# Search among sulfur-doped crystals for a given change in volume per atom

Which of 15 sulfur-doped crystals has a change in volume per atom of 2.549 %, within 0.200 %? This was determined by calculating the change in volume per atom of one candidate at a time in VASP 6.6.1 with PBE. From earlier calculations, distance to the site's neighbours is available for every candidate and is given in the table below.

\begin{tabular}{lrrr}
\hline
candidate & crystal structure & defect & mean distance to neighbours (Å) \\
\hline
Li4Br3Cl & Pm-3m & S-doped, cell of 32 atoms & 2.67 \\
Ga6SbAs2P3 & P3m1 & S-doped, cell of 36 atoms & 2.51 \\
CrF3 & R-3c & S-doped, cell of 32 atoms & 2.16 \\
ZnO & wurtzite & S-doped, cell of 36 atoms & 2.26 \\
Sc2InN3 & P-3m1 & S-doped, cell of 24 atoms & 2.48 \\
LaCl3 & P6\_3/m & S-doped, cell of 24 atoms & 3.30 \\
CdSiN2 & R3m & S-doped, cell of 28 atoms & 2.11 \\
Al3Ga3AsP5 & Pmm2 & S-doped, cell of 24 atoms & 2.47 \\
BaCd2P2 & P-3m1 & S-doped, cell of 30 atoms & 2.86 \\
Na4AsBr & I4/mmm & S-doped, cell of 24 atoms & 2.85 \\
Rb3BrCl2 & P-6m2 & S-doped, cell of 24 atoms & 3.44 \\
AlB4Sb5 & R3m & S-doped, cell of 30 atoms & 2.28 \\
Se & Pbam & S-doped, cell of 32 atoms & 2.22 \\
Na3ICl2 & P-3m1 & S-doped, +2.4\% biaxial strain in the (0001) plane, cell of 24 atoms & 3.00 \\
Hf6CN5 & P-3m1 & S-doped, cell of 36 atoms & 2.50 \\
\hline
\end{tabular}

Previous results on sulfur-doped crystals were used as a guide. For these, a larger distance to the site's neighbours has mostly been accompanied by a smaller change in volume per atom. S-doped Sc2InN3 was calculated first and gives 4.437 %. This is too high, so a crystal with a larger distance to the site's neighbours is taken next: S-doped BaCd2P2, with a distance to the site's neighbours of 2.86 Å. It gives 0.898 %. A linear estimate from the last two results places the target near a distance to the site's neighbours of 2.68 Å. The closest remaining candidate is S-doped Li4Br3Cl, at 2.67 Å, which gives 0.285 %. Contrary to the rule of thumb, S-doped Li4Br3Cl moved the result away from the target. Distance to the site's neighbours alone does not decide the outcome, and the search goes on. As the result is below the target, S-doped Hf6CN5 was chosen next for its smaller distance to the site's neighbours (2.50 Å). This gives 2.638 %. The result lies within tolerance, so this is the crystal being searched for.